For GeO2 (rutile), the question is which strain along [100] under uniaxial stress gives a volume per atom of 9.49 Å³, to within 0.01 Å³. It is answered with rigid-ion Morse calculations in LAMMPS. Runs can be performed only at -1, 0, +1 and +2 %.

The search starts at 0 %, which gives 9.40 Å³.
So far the value is too low. It is known that stretching a crystal usually gives it more volume. Accordingly, +1 % is tried next and gives 9.45 Å³.
From the last two runs, a linear estimate places the target at roughly +1.8 %. The run at +2 %, the nearest setting, yields 9.49 Å³.
The result is close enough to the target, and no further runs are needed.